Search over biaxial strain in the (001) plane for a target net spin moment per atom in MnFeCo2 (Imm2)

Goal: find the biaxial strain in the (001) plane at which the net spin moment per atom of MnFeCo2 (Imm2) reaches 2.12 μB, within 0.01 μB. We run PBEsol calculations in GPAW. We can run the calculations only at -2.4, -1.2, 0, +1.2 and +2.4 %.

At -1.2 % the calculation returns 2.08 μB. That is too low, and one run does not show which way to go. A second run at -2.4 % gives 2.02 μB. The linear estimate from the last two runs points to -0.4 %. We run at 0 %, the closest setting we have, and get 2.13 μB. This meets the target of 2.12 μB, so no further runs are needed.